Calculations with LAK in VASP 6.6.1 are used to find, among 11 crystals that contain potassium, one with an effective electron mass of 0.544 mₑ within 0.010 mₑ. Each calculation treats a single candidate. The crystal structures had previously been relaxed with r2SCAN.

Earlier calculations provide the band gap for all candidates. These values are collected below.

```
candidate	structure	band gap (eV)
K2GeBr6	P2_1/c	1.6
K2PO3F	Pnma	5.1
K2NbSbO6	Pmm2	1.6
K3MoI6	Fm-3m	2.3
CsKPO3F	Pnma	5.3
K2AgSbBr6	Fm-3m	1.3
KHf2BiS6	P4/mmm	0.7
K3MoF6	Fm-3m	2.1
K2InAuCl6	Fm-3m	0.3
KYS2	R-3m	3.0
K2GeBr6	Fm-3m	1.1
```

Within crystals that contain potassium, those with a larger band gap have in earlier results mostly shown a larger effective electron mass. The next candidate is chosen with this in mind.

The first calculation, for K3MoI6, yields an effective electron mass of 0.576 mₑ.

Since the value is too high, the search moves to a smaller band gap and takes K3MoF6 (2.1 eV), which yields 0.564 mₑ.

Too high a result calls for a smaller band gap. The candidate K2GeBr6 (P2_1/c), at 1.6 eV, gives 0.542 mₑ.

The crystal thus meets the target of 0.544 mₑ, and no further candidate is examined.